Tuning ZrTiO4 (P2_1/m) to a target minimum direct gap by way of the pressure

The question is at which pressure the minimum direct gap of ZrTiO4 (P2_1/m) comes to 2.837 eV, within 0.008 eV. It is settled by PBE calculations run in CP2K. Possible settings: 0, 2.5, 5 and 10 GPa only.

First run at 0 GPa gives 2.798 eV. Since the first run was at the end of the range and already came out too low, the search can move in one direction only. 5 GPa gives 2.878 eV. By a straight line through the last two points, the target lies at about 2.4 GPa. The run at 2.5 GPa, the closest setting available, gives 2.835 eV. The search ends with this run, as the result lies within the tolerance.

All runs above, in order of execution:

| pressure (GPa) | minimum direct gap (eV) |
|---|---|
| 0 | 2.798 |
| 5 | 2.878 |
| 2.5 | 2.835 |